For LaMnO3 (Pnma), the biaxial strain in the (001) plane is varied until the volume per atom comes to 11.81 Å³ within 0.02 Å³, with each run calculated by r2SCAN in VASP. We can run the calculations at -1.6, -0.8, 0, +0.8 and +1.6 %, and at no other settings.

The search begins at 0 %, which gives 12.02 Å³. The value so far is too high. Because stretching a crystal usually gives it more volume, the next run uses -0.8 %, which gives 11.92 Å³. Next, -1.6 % is chosen as the setting nearest to -1.68 %, where a straight line through the last two runs meets the target. It gives 11.81 Å³. That is close enough to 11.81 Å³, and the search stops after three runs.